Calculations with PBE in CP2K are used to determine the strain along [100] under uniaxial stress at which the effective hole mass of In2Cd3GeO8 (Cm) comes to 4.001 mₑ, within a tolerance of 0.020 mₑ. The structures used here were not relaxed with the same method but had been relaxed beforehand with LDA. In answering it, we can draw only on calculations at -3, -2, -1 and 0 %, the settings at which runs are possible.

We begin at 0 %, where the calculation yields 3.709 mₑ. An extreme setting was used for the first run, and the value it produced is too low. This leaves settings on one side only, and the natural next step is −1 %. That run gives 3.858 mₑ. From the last two points, a straight line hits the target at about −2.0 %. Running at −2 %, as close as the settings allow, yields 4.001 mₑ. The result is close enough to the target value of 4.001 mₑ to fall within the tolerance, and the search is complete after three runs.